Matching the band gap of Ge2N2O (Cmc2_1) to a target by changing the share of Ge replaced by Ti

We search for the share of Ge replaced by Ti that brings the band gap of Ge2N2O (Cmc2_1) to 3.266 eV ± 0.060 eV. All runs use HSE06 in the unnamed plane-wave code. Runs are possible only at 0, 25, 50, 75 and 100 %.

The search begins at 25 %, which gives 4.433 eV. The value is too high, and the direction is not yet known. A run at 75 % gives 3.584 eV. Drawing a straight line through the last two results gives about 94 %. At 100 %, the nearest setting, the result is 3.272 eV. The target is met within the tolerance, and the search is complete.

All runs described above are listed here in order.

| share replaced (%) | band gap (eV) |
|---|---|
| 25 | 4.433 |
| 75 | 3.584 |
| 100 | 3.272 |